## Search for a specified work function among films with (0001) faces

Among 13 films with (0001) faces, a crystal with a work function of 4.9 eV within 0.1 eV is sought. The work function is obtained for one candidate after another from PBE calculations in VASP. For each candidate, the mean nearest-neighbour distance is already known from previous calculations and is listed below.

```
candidate       crystal structure                     film  mean nearest-neighbour distance (Å)
Sc(0001)                      hcp                   20.6 Å                                 3.18
NiRe3(0001)              P6_3/mmc                    8.7 Å                                 2.59
LuY(0001)                       –   11 Å, Y at the surface                                 3.43
Ag3Au(0001)                     –   7 Å, Ag at the surface                                 2.92
Fe4CoNi2(0001)               R-3m                   11.5 Å                                 2.37
Ti3Sn(0001)              P6_3/mmc                    4.8 Å                                 2.76
Rh3W(0001)               P6_3/mmc                    8.8 Å                                 2.60
Cu(0001)                      hcp                   10.6 Å                                 2.56
Hf(0001)                      hcp                    7.6 Å                                 3.05
GaAlP2(0001)                    –  13 Å, Al at the surface                                 2.35
La(0001)                      hcp                    9.1 Å                                 3.70
LaSm2(0001)                     –   9 Å, Sm at the surface                                 3.76
Cu3Sn(0001)              P6_3/mmc                    8.6 Å                                 2.64
```

The selection relies on a trend seen in earlier results for films with (0001) faces: those with a larger mean nearest-neighbour distance mostly have a smaller work function. The initial candidate is La(0001), which gives 3.1 eV. The result lies below the target, so Rh3W(0001) is taken next because of its smaller mean nearest-neighbour distance of 2.60 Å. It gives 5.2 eV. A straight line through the last two results puts the target at a mean nearest-neighbour distance of about 2.76 Å. Of the remaining candidates, Ti3Sn(0001) comes nearest (2.76 Å), and it gives 4.2 eV. Using a linear estimate from the last two results, the target corresponds to a mean nearest-neighbour distance of about 2.65 Å. Cu3Sn(0001) is closest with 2.64 Å, and its calculation yields 4.4 eV. Outcome: the target of 4.9 eV was not reached. Taken together with the guiding rule, the results so far place the wanted mean nearest-neighbour distance between 2.60 Å and 2.64 Å. No candidate not yet tried has a value in that interval, and the search has accordingly been stopped. The closest value obtained was 5.2 eV, for Rh3W(0001).